Finding the biaxial strain in the (001) plane at which ZrAs (rock salt) reaches a target Fermi velocity

To find the biaxial strain in the (001) plane at which the Fermi velocity of ZrAs (rock salt) is 7.319 ×10⁵ m/s, within 0.010 ×10⁵ m/s, I ran a series of calculations with r2SCAN in VASP. The geometries come from an earlier relaxation with PBE, not from these calculations. Runs are possible only at 0, +0.5, +1 and +1.5 %, so that is the set of settings to choose from.

I started at 0 % and got 7.484 ×10⁵ m/s. Because the run at the end of the range already gave too high a value, the remaining candidates all lay on one side of it. Of those, +0.5 % was next, and it gave 7.403 ×10⁵ m/s. The last two runs, joined by a straight line, point to about +1.02 %. I ran the nearest setting available, +1 %, which came out at 7.323 ×10⁵ m/s. Since this lies within the tolerance, the search was complete after three runs.

Below is the full list of those runs, kept in the order in which they were made.

| strain (%) | mean Fermi velocity (×10⁵ m/s) |
|---|---|
| 0 | 7.484 |
| 0.5 | 7.403 |
| 1 | 7.323 |